The formation energy is calculated with PBE in VASP for one candidate at a time, until one of 11 crystals that contain tantalum gives -2.2245 eV/atom within 0.1000 eV/atom. The candidates are listed with their known mean atomic mass.

```
candidate  structure  mean atomic mass (u)
KTaO3           Cmcm                  53.6
LuTaO4          C2/c                  70.0
Ta3NbC4         Cmmm                  85.5
TaMoN            R3m                  97.0
TaV4FeO12       Cmmm                  35.1
TaWC             R3m                 125.6
Ta2Ge2O7       Fd-3m                  56.3
TiTa3           Cmmm                 147.7
Ta3Nb2C5        C2/m                  78.9
TaO2        P4_2/mnm                  71.0
Ta3Cr2Ga6       Pmmn                  96.8
```

The choice is guided by a trend seen in earlier results for crystals that contain tantalum: the mean atomic mass and the formation energy mostly rise together. For TiTa3, the first candidate, the formation energy comes out as 0.0418 eV/atom. The result is too high. Ta3NbC4, whose mean atomic mass is lower at 85.5 u, follows and gives -0.6412 eV/atom. This is too high, so a crystal with a lower mean atomic mass is taken next: TaV4FeO12, with 35.1 u. It gives -2.2856 eV/atom. This matches -2.2245 eV/atom within the tolerance, so the search is concluded with this crystal.